Matching a required Young's modulus within crystals of space group Pmm2

Candidates are taken from 11 crystals of space group Pmm2 and calculated one by one with CP2K at the LDA level, until one has a Young's modulus within 4.00 GPa of 133.75 GPa. Table: formation energy per candidate, from earlier calculations.

```
candidate,formation energy (eV/atom)
Si4Ge6SnPb,0.081
Cd4TeSe3,-0.481
ZnCdSeS,-0.683
Zn4Te3Se,-0.475
Cd4Te2SeS,-0.459
CdHgTeS,-0.328
AlBSbAs,0.152
Cd4Te3Se,-0.402
SiGe2Pb,0.197
HgPb3Te3S,-0.305
B4SbAsP2,-0.074
```

In earlier results for crystals of space group Pmm2, formation energy and Young's modulus mostly rise together: a higher formation energy means a higher Young's modulus. This informs which candidate is tried. CdHgTeS is calculated first. Result: 39.62 GPa. The result falls short of the target. The next choice, Si4Ge6SnPb, has a higher formation energy of 0.081 eV/atom and gives 122.73 GPa. A straight line through the last two results puts the target at a formation energy of about 0.135 eV/atom. Of the candidates left, AlBSbAs comes nearest, at 0.152 eV/atom, and it gives 131.19 GPa. The result matches 133.75 GPa, so this crystal is the one sought. The search ends after three runs.